This brief seeks the biaxial strain in the (001) plane that brings the density of Sr2SnO4 (I4/mmm) to 5.61 g/cm³ within 0.01 g/cm³, using rigid-ion Morse in LAMMPS 22 Jul 2025. Runs can be performed only at -1.5, -0.75, 0, +0.75 and +1.5 %.

Starting at 0 % gives 5.65 g/cm³. The value so far is too high. Since stretching a crystal usually lowers its density, the next setting is +0.75 %, which gives 5.59 g/cm³. No available setting gives 5.61 g/cm³ within the tolerance. The neighbouring settings 0 % and +0.75 % bracket it, and +0.75 % is the closer, with 5.59 g/cm³. On a straight line between them, the target is reached at about +0.50 %.